The task is to find the pressure at which Si7C (P3m1) has a lattice parameter c of 12.06 Å, to within 0.01 Å. The calculations use PBEsol in VASP. Only the following settings are available for runs: 0, 1.5, 3 and 6 GPa.

Starting at 0 GPa, we find 12.21 Å.
Our current result is too high. We know that pressure usually shortens the lattice parameters, and this tells us to move to 3 GPa. There the value is 12.13 Å.
The linear estimate from the last two runs is about 5.6 GPa. The nearest setting we can use is 6 GPa, and it yields 12.06 Å.
We have reached the target of 12.06 Å within the tolerance, which ends the search.